For SrLaGaO4 (I4mm), the biaxial strain in the (110) plane is sought at which the in-plane stress equals 4.18 GPa to within 0.40 GPa. The runs were made in Quantum ESPRESSO 7.5 with PBEsol. For this question, results can be obtained at -1.5, -0.75, +0.75 and +1.5 % only.

A first run was made at −0.75 %, giving −2.18 GPa. With the value so far being too low, the search is moved towards +0.75 %, because more stretching needs more tensile stress. This run gives 2.06 GPa.

Drawing a straight line through the last two results gives about +1.50 % for the target. At +1.5 %, the nearest setting available, 3.97 GPa was found. The result lies within the tolerance of the target, and no further runs are made. In total, three runs were required.